At what strain along [110] under uniaxial stress does the transverse strain of BeSe (zinc blende) reach 0.279 %, to within 0.060 %? This is answered with a series of MACE-MPA-0 calculations in MACE. Calculations can be carried out only at -2.4, -1.2, +1.2 and +2.4 %, so any answer is restricted to these settings.

At +1.2 %, the initial run yields -0.315 %. Because a crystal that is stretched in one direction usually shrinks across it and the current value is too low, the workflow selects -2.4 % as the next setting. It returns 0.604 %. A linear estimate from the last two results puts the target at roughly -1.1 %, so the next run is at -1.2 %. It gives 0.307 %. This meets the target of 0.279 % within the tolerance, which concludes the search.

A complete list of the runs, in chronological order, is given below.

```
strain (%)	transverse strain (%)
1.2	-0.315
-2.4	0.604
-1.2	0.307
```